This section finds, by HSE06+D3(BJ) calculations in VASP, the strain along [001] under uniaxial stress at which the band gap of BaP2H4O4 (Ccce) comes within 0.01 eV of 6.49 eV. Lattice parameters and atomic positions come from an earlier relaxation with r2SCAN+D3(BJ). Calculations are available only at -1, -0.5, 0, +0.5 and +1 %.

Starting at 0 %, the value obtained is 6.54 eV. The value exceeds the target. One run does not show which way to go, so the next is at −1 %, giving 6.58 eV. By a linear estimate from the two latest runs, the target lies at about +1.25 %. The run is made at +1 %, the nearest possible setting, and gives 6.49 eV. At +1 %, with 6.49 eV, the target of 6.49 eV is met after three runs.

The table below gives every run in chronological order.

| strain (%) | band gap (eV) |
|---|---|
| 0 | 6.54 |
| −1 | 6.58 |
| 1 | 6.49 |